We are looking for a crystal among 8 crystals of three elements with a volume per atom of 17.2 Å³, give or take 0.5 Å³. Each candidate is calculated in turn with PBE in VASP.

The mean atomic mass is already known for every candidate, as listed below.

| candidate | mean atomic mass (u) |
|---|---|
| SrPrI (P-6m2) | 118.48 |
| CrB3S2 (P6_3/mmc) | 24.76 |
| MgCd3Se4 (Cmm2) | 84.68 |
| Si3Sb2Te (P-6m2) | 75.90 |
| SnPb3Se4 (I4/mmm) | 132.02 |
| Al4B3Sb (P4mm) | 32.76 |
| Al3GaSb4 (I-42m) | 79.71 |
| TaBeBi3 (cubic perovskite) | 163.38 |

To choose among the candidates, we lean on earlier results for crystals of three elements. In those, a higher mean atomic mass mostly came with a larger volume per atom.

The first candidate, Al3GaSb4, gives 30.2 Å³.

Too high, so the next candidate should have a lower mean atomic mass. We take Al4B3Sb (32.76 u) and get 17.4 Å³.

The result falls inside the tolerance, so this crystal is the one we were after.